The task is to find, among 11 crystals that contain magnesium, one with a formation energy of −2.025 eV/atom to within 0.070 eV/atom. Candidates are calculated one by one with PBE in the unnamed code.

Earlier calculations give the mean nearest-neighbour distance of every candidate, as set out in the following table.

```
candidate       structure  mean nearest-neighbour distance (Å)
MgZn5Al3GaO12          Cm                                1.946
MgNb2Pb3O9          P-3m1                                2.131
Mg2Cd2TeSe3          P3m1                                2.651
MgAg6O4            P6_3mc                                2.189
La2MgInAg4         P4/mmm                                3.135
Mg2Zn3CdSe3S3        P31m                                2.463
MgZnTe2             P-4m2                                2.723
Mg3ZnCd8Pd2Pt2       Fmm2                                2.844
Li4MgBi3           I4/mmm                                3.163
Y3Mg4Sc             Im-3m                                3.253
Mg2Zn2SeS3           P3m1                                2.418
```

Within crystals that contain magnesium, earlier work shows that a higher formation energy is mostly found together with a larger mean nearest-neighbour distance, and candidates are chosen accordingly. Mg2Zn2SeS3 is taken first. Its formation energy is −1.054 eV/atom. The result exceeds the target. The next candidate is therefore MgNb2Pb3O9, whose mean nearest-neighbour distance is smaller at 2.131 Å, and it yields −2.074 eV/atom. This crystal meets the target within the tolerance and is the one sought, found after two runs.